# A wanted formation energy among crystals that contain indium

Among 9 crystals that contain indium, which one comes to a formation energy of -0.1794 eV/atom, within 0.0100 eV/atom? To find out, PBEsol+D3(BJ) calculations are run in SIESTA 5.4.2, one crystal at a time.

The mean nearest-neighbour distance of each candidate is known from earlier calculations:

```
candidate  structure  mean nearest-neighbour distance (Å)
AlIn5As6        P3m1                                 2.58
In5Sb2As3         Cm                                 2.66
AlIn5N6         P3m1                                 2.09
AlIn5P6         P3m1                                 2.49
AlInP2           R3m                                 2.40
GaIn4Sb5        Imm2                                 2.74
GaInSb2         P3m1                                 2.68
AlIn2Sb3        P3m1                                 2.72
Ga2InP3         Imm2                                 2.38
```

Among crystals that contain indium, a larger mean nearest-neighbour distance has mostly gone with a higher formation energy in earlier results. The search uses this to pick candidates.

1. The first candidate is AlInP2, with a formation energy of -0.2956 eV/atom.
2. That is below the target, so the next candidate has a larger mean nearest-neighbour distance: AlIn5P6, at 2.49 Å. It gives -0.1825 eV/atom.

The result is within the tolerance. This is the crystal we were searching for.